Which of 9 crystals that contain iron has a density of 7.83 g/cm³, within 0.30 g/cm³? The density is calculated with PET-OMat-S in UPET 0.3.1, one candidate at a time.

Known values of mean atomic mass for the candidates are listed below.

```
candidate           mean atomic mass (u)
MgFeSe2 (Cm)                          60
Zn2Fe3Co3C2 (P4mm)                    50
Lu2FeCoC2 (Pmmm)                      81
Fe2Pd (Fmmm)                          73
Hf6FeTeS (P-6)                       143
FeCoNi5Pt (Immm)                      75
Fe5GeB2 (I4/mcm)                      47
FeCo9 (P-6m2)                         59
Ca2NbFeO6 (Pmm2)                      32
```

Earlier results for crystals that contain iron show that those with a higher mean atomic mass mostly have a higher density. This guides the choice. The calculation for Hf6FeTeS, the first candidate, yields 12.33 g/cm³. The result exceeds the target. The next candidate should have a lower mean atomic mass, and Lu2FeCoC2, at 81 u, is chosen. It yields 9.43 g/cm³. A straight line through the two most recent points reaches the target at a mean atomic mass of roughly 47 u. The nearest candidate left is Fe5GeB2, at 47 u, and its result is 7.66 g/cm³. The search is complete. This crystal is the one that was looked for.